Finding the right biaxial strain in the (0001) plane for a chosen volume per atom in BN (P6_3/mmc)

The question here is which biaxial strain in the (0001) plane brings the volume per atom of BN (P6_3/mmc) to 8.339 Å³, within 0.040 Å³. We answer it with rev-vdW-DF2 calculations in VASP. Runs are possible at -4.5, -3, -1.5 and 0 %, and at no other settings.

At -1.5 %, the first calculation comes out at 8.643 Å³. The value so far is too high. Since stretching a crystal usually gives it more volume, the next setting to try is -3 %, which gives 8.355 Å³. This meets the target of 8.339 Å³ within the tolerance, so no further runs are needed. In all, the search took two runs.